Picking out one of the crystals of space group Pmm2 by its formation energy

Target: a formation energy of −2.7810 eV/atom, within 0.1000 eV/atom, among 13 crystals of space group Pmm2. Each candidate is calculated separately with PBEsol in GPAW 26.7.0. Each candidate's mean atomic mass is already available. The list:

| candidate | mean atomic mass (u) |
|---|---|
| Hf3Ti5Si8 | 62.47 |
| Ga5BSb5As | 86.93 |
| ZrTi2SnO8 | 36.14 |
| GePb6C5 | 114.66 |
| Mo2AsP | 74.45 |
| Cd3Cu5 | 81.87 |
| MgZnHg2Te4 | 125.16 |
| Sc2CdAuGe2 | 90.76 |
| BaTi2PbO6 | 53.63 |
| ZrHf3Si2Ge2 | 103.52 |
| GaCu6Sn | 71.21 |
| FeCoNi2 | 58.04 |
| Ag3Ir | 128.96 |

Earlier results for crystals of space group Pmm2 show that those with a higher mean atomic mass mostly have a higher formation energy as well. That guides which candidate to try.

I started with Ag3Ir, which gives a formation energy of 0.3284 eV/atom. That's too high, so next is a crystal with a lower mean atomic mass: BaTi2PbO6, at 53.63 u. It gives −2.7721 eV/atom. This crystal fits the target of −2.7810 eV/atom. The search ends here.